# Finding the pressure that gives TaCuAg2Te4 (P-42m) a chosen density

At what pressure does the density of TaCuAg2Te4 (P-42m) come to 7.138 g/cm³, within 0.070 g/cm³? I answered this with HSE06 calculations in VASP. The calculations were limited to the settings 0, 1.5, 3 and 6 GPa. Any answer therefore refers to one of these values rather than to a point in between.

At 0 GPa, the first calculation gives 6.347 g/cm³. It is known that pressure raises the density. As the result up to this point was too low, this pointed towards 1.5 GPa, which gave 6.761 g/cm³. A linear estimate based on the last two runs gives about 2.9 GPa. The nearest available setting is 3 GPa, and there the result is 7.108 g/cm³. The result is within the tolerance of the target, so the search finished after three runs.